A search among crystals of space group C2/m for a crystal with a given volume per atom

Which of 16 crystals of space group C2/m has a volume per atom of 11.0 Å³, within 1.0 Å³? We answer this by calculating one candidate at a time with RPBE in SIESTA 5.4.2.

Before the search, the mean atomic mass of each candidate is available. The values are these:

| candidate | mean atomic mass (u) |
|---|---|
| In | 114.82 |
| Pb2BiPS6 | 84.67 |
| Ba3Cd2Sb4 | 124.87 |
| BaNi2As2 | 80.91 |
| Al5NiCu2Rh2 | 52.65 |
| Ba2LaNbO6 | 60.25 |
| BaPd2As2 | 100.00 |
| Sc3In2N5 | 43.45 |
| WMoSi4 | 65.36 |
| TaPb2BiS6 | 99.67 |
| Sr4CoCuN4 | 52.90 |
| AlGaO3 | 28.94 |
| Ba3In2Sb4 | 125.41 |
| Pb2BiAsS6 | 89.07 |
| NbMo7 | 95.57 |
| LiCo2CuO4 | 31.54 |

Among crystals of space group C2/m, a higher mean atomic mass mostly goes with a larger volume per atom, as earlier results show. We use this to choose which candidate to calculate.

The first candidate is Ba3In2Sb4. Its volume per atom comes out as 39.2 Å³.

That is too high, so a crystal with a lower mean atomic mass is next: AlGaO3, with a mean atomic mass of 28.94 u. It gives 10.7 Å³.

This value matches the target of 11.0 Å³, so the crystal is the one sought, and we stop here.